# Biaxial strain in its plane required for a given film height of HfTiSe2S2 (single layer)

The question is which biaxial strain in its plane gives HfTiSe2S2 (single layer) a film height of 3.110 Å, allowing 0.004 Å. It is settled by r2SCAN calculations in the unnamed code. Runs exist for -1.6, -0.8, 0, +0.8 and +1.6 % only.

Starting at -0.8 % yields 3.132 Å.

The result exceeds the target. To find the direction, a second run follows at -1.6 % and yields 3.154 Å.

The last two runs, joined by a straight line, point to roughly 0.00 %. 0 % is the closest setting available and yields 3.111 Å.

With that, the result lies within the tolerance, and the search stops after three runs.